Calculations with PBE in CP2K were used to find the strain along [010] under uniaxial stress that brings the volume per atom of Si2SnO6 (C222) to 16.511 Å³ within 0.008 Å³. The computed settings are restricted to 0, +1, +2 and +3 %.

A first run was made at 0 %. It gives 16.453 Å³.

Because stretching a crystal usually gives it more volume and the present value is too low, setting +1 % was taken next. It gave 16.514 Å³.

This value lies within the tolerance of the target, and the search stops here.

Interpolation between the runs places exactly 16.511 Å³ at about +0.95 %.